Our task concerns Pd4Mo (I4/m). We look for the biaxial strain in the (001) plane at which its density is 11.178 g/cm³, within 0.010 g/cm³. The calculations use MACE-MPA-0 and run in MACE. Only the following settings can be chosen for a run: 0, +1, +2 and +3 %.

At 0 %, the first calculation yields 11.332 g/cm³. The current value is too high. Here the physics helps, since stretching a crystal usually lowers its density. The next setting is therefore +2 %. It gives 11.178 g/cm³. This result is within the tolerance. No more runs are needed.